Dependence of the lattice parameter a of Pb (fcc) on the share of Pb replaced by Ag

At what share of Pb replaced by Ag does the lattice parameter a of Pb (fcc) come to 4.9452 Å, within 0.0400 Å? To find out, calculations were run with PBEsol in VASP. Calculations are available only at the settings 0, 25, 75 and 100 %.

At 25 %, the first calculation yields 4.7352 Å.

Since the result is too low and its dependence on the setting is not yet known, a second calculation is made at 100 %, giving 4.0542 Å.

The last two results, joined by a straight line, point to about 2 %. Since the nearest available setting is 0 %, the next run is made there. It gives 4.9375 Å.

The result falls within the tolerance, which ends the search after three runs.

The complete sequence of runs is shown in the table that follows, from first to last.

| share replaced (%) | a (Å) |
|---|---|
| 25 | 4.7352 |
| 100 | 4.0542 |
| 0 | 4.9375 |